I looked for a crystal among 10 crystals that contain silicon whose elastic constant C13 is 142.2 GPa, allowing 4.0 GPa either way, using PET-OMat-S in UPET on one candidate at a time.

From earlier calculations I already have the formation energy for every candidate, listed below.

| candidate | formation energy (eV/atom) |
|---|---|
| NiRuSi (P-62m) | -0.36 |
| AlFe2Si (Heusler) | -0.46 |
| WSiGe (P4/nmm) | -0.12 |
| V3NiSi4 (R3) | -0.43 |
| TiNi6Si4 (P-6m2) | -0.60 |
| Ni4Si3Ge (R3) | -0.32 |
| Si6GeC7 (I-4m2) | -0.17 |
| Fe3SiSn (R3m) | -0.05 |
| SiSnC2 (R3m) | 0.40 |
| Cd2SiSnP4 (I-4) | -0.16 |

The choice is guided by earlier results for crystals that contain silicon, where a higher formation energy has mostly come with a lower elastic constant C13.

For WSiGe, the first candidate, I get 87.9 GPa. That is too low, so I take a crystal with a lower formation energy: AlFe2Si, with -0.46 eV/atom. It gives 144.4 GPa. This is the crystal I was looking for.